## Searching films with (110) faces that contain tantalum for a crystal with a chosen density of states near the Fermi level

This search aims to find which of 11 films with (110) faces that contain tantalum reaches a density of states near the Fermi level of 1.267 states/eV per atom, to within 0.020 states/eV per atom. The calculations use r2SCAN in VASP, one crystal after another.

For every candidate, the mean nearest-neighbour distance is known from previous calculations, as the following table shows.

| candidate | crystal structure | film | mean nearest-neighbour distance (Å) |
|---|---|---|---|
| Ta(110) | bcc | 7.0 Å | 2.798 |
| TaO2(110) | I4_1/amd | 4.3 Å | 1.925 |
| TiTaC2(110) | P4/mmm | 4.4 Å | 2.137 |
| HfTaB2(110) | P4/mmm | 9.3 Å | 2.301 |
| TaNb2CN2(110) | I4mm | 8.8 Å | 2.139 |
| TiTaSi2Ge2(110) | F222 | 6.3 Å | 2.463 |
| MgTaN2(110) | P4/mmm | 4.4 Å | 2.098 |
| Ta2W2Mo3(110) | C2/m | 8.7 Å | 2.644 |
| Ta3Ru(110) | P4/mmm | 9.0 Å | 2.695 |
| TiTaRu2(110) | P4/mmm | 6.5 Å | 2.643 |
| TaW(110) | Cmme | 9.2 Å | 2.656 |

For films with (110) faces that contain tantalum, previous calculations show that those with a larger mean nearest-neighbour distance usually also have a higher density of states near the Fermi level, and the search makes use of this trend.

The calculation begins with TaNb2CN2(110) and returns 0.383 states/eV per atom. Since the value is below the target, the search moves to a crystal with a larger mean nearest-neighbour distance, namely Ta(110) (2.798 Å), which gives 1.267 states/eV per atom. That is within the tolerance, so this crystal is the one the search was looking for, found after two runs.